Starting from 12 point defects in crystals that contain silicon, candidates were calculated one by one with r2SCAN in GPAW to find one with a defect formation energy of 3.37 eV, within 0.10 eV.

Values of the maximum shift of a host atom were available from earlier calculations for all candidates. They are collected in the table below.

\begin{tabular}{lrrr}
\hline
candidate & crystal structure & defect & max. shift of a host atom (Å) \\
\hline
SrSi2 & P4\_132 & Sr vacancy, cell of 23 atoms & 0.160 \\
Si3Ge & P3m1 & Si-on-Ge antisite, cell of 36 atoms & 0.038 \\
Si5Ge3 & Cmm2 & Si-on-Ge antisite (next to 1 Ge and 3 Si), cell of 32 atoms & 0.036 \\
Si13Ge3 & R3m & Ge vacancy (site 3 of 3), cell of 31 atoms & 0.438 \\
Hf3Si3P8 & C2 & P vacancy (site 4 of 4), cell of 27 atoms & 0.304 \\
Li2Ga2SiGe & P-4m2 & Ge-on-Ga antisite, cell of 24 atoms & 0.048 \\
TiTaSi4 & P2\_1/m & Si vacancy (site 4 of 4), cell of 23 atoms & 0.128 \\
SiGe & zinc blende & Si vacancy, cell of 53 atoms & 0.129 \\
Si7Sn & P-43m & Si vacancy (next to 4 Si), cell of 31 atoms & 0.516 \\
Si6GeC5 & Pmm2 & C-on-Si antisite (site 2 of 4), cell of 48 atoms & 0.410 \\
Si2C3 & I-4m2 & He interstitial, cell of 51 atoms & 0.059 \\
TiCoSi & P-62m & Si vacancy (next to 3 Co and 6 Ti), cell of 26 atoms & 0.229 \\
\hline
\end{tabular}

Earlier results for point defects in crystals that contain silicon showed that those with a larger maximum shift of a host atom mostly had a higher defect formation energy. This guided the choice of candidates.

First, the Si-on-Ge antisite in Si5Ge3 was calculated, giving -0.05 eV. Being too low, this pointed to a crystal with a larger maximum shift of a host atom. The choice was the Ge vacancy in Si13Ge3, with 0.438 Å, and it gave 3.28 eV. The value was within the tolerance, so this crystal was taken as the result of the search.